Finding a target bulk modulus in crystals that contain cadmium

This search covers 9 crystals that contain cadmium. The target is a bulk modulus of 158.3 GPa, within 3.0 GPa, and each candidate gets its own PBEsol run in VASP.

The table lists the formation energy of each candidate from earlier calculations.

| candidate | formation energy (eV/atom) |
|---|---|
| Cd4SiGeO8 (P3m1) | -1.597 |
| Cd4Se3S (Cm) | -0.569 |
| Cd6SeS5 (P-3m1) | -0.521 |
| Cd4TeS3 (P-4m2) | -0.534 |
| Zn3CdTeS3 (P3m1) | -0.603 |
| MgZn4CdO6 (P3m1) | -1.592 |
| Zn3CdO4 (P-43m) | -1.343 |
| MgZnCdO3 (P2_1/m) | -1.713 |
| LiCdN (P2_1/c) | 0.006 |

Among crystals that contain cadmium, formation energy and bulk modulus mostly move in opposite directions: a higher formation energy tends to mean a lower bulk modulus. This guides our choice. We start with Cd4Se3S, which gives 54.0 GPa. Below target. MgZnCdO3 has a lower formation energy, -1.713 eV/atom, and gives 156.6 GPa. That matches 158.3 GPa. The search ends after two runs.